Finding a crystal with a given Debye temperature among crystals that contain bismuth

The aim is to find a crystal among 10 crystals that contain bismuth whose Debye temperature is 413.8 K, accurate to 10.0 K. Candidates are run one at a time with MACE-MPA-0 in MACE 0.3.16.

We already have the mean atomic mass for all the candidates. It is given in the table below.

\begin{tabular}{lr}
\hline
candidate & mean atomic mass (u) \\
\hline
ScAlBi2O6 (R-3) & 59 \\
SrCa2BiP (P4/mmm) & 82 \\
Na6BiSbO8 (P2) & 37 \\
Hf12CoAgBi4 (P-62m) & 175 \\
Rb3K3Bi2 (P-6m2) & 99 \\
ScRu2BiO6 (R3) & 55 \\
Sr2VBiO6 (P4/mmm) & 53 \\
Y2NbBiO7 (Imma) & 54 \\
Ca6SiBiN2 (Fm-3m) & 51 \\
Cu3BiTe4 (I-42m) & 114 \\
\hline
\end{tabular}

The choice is guided by earlier results for crystals that contain bismuth, in which candidates with a higher mean atomic mass mostly have a lower Debye temperature.

Starting with Sr2VBiO6, the result is 433.9 K. The result is too high. Choosing a higher mean atomic mass, we take ScAlBi2O6, whose mean atomic mass is 59 u, and get 412.8 K. That makes this the crystal we were after, and the search is complete.